### Density of NbCr2AlSe6 (R3) as a function of biaxial strain in the (0001) plane

The biaxial strain in the (0001) plane is sought at which the density of NbCr2AlSe6 (R3) comes to 5.896 g/cm³, to within 0.008 g/cm³. Runs use PBEsol with GPAW. The answer is limited to the computed settings, which are -0.75, 0, +0.75 and +1.5 %.

A first calculation at +0.75 % yields 5.876 g/cm³. So far the value is too low. It is known that stretching a crystal usually lowers its density. Accordingly 0 % is tried next and yields 5.917 g/cm³. The target of 5.896 g/cm³ lies between the results for 0 % and +0.75 %, which are neighbouring settings, but neither result is within the tolerance. The closest is +0.75 %, with 5.876 g/cm³. A straight line between the two results reaches the target at about +0.38 %.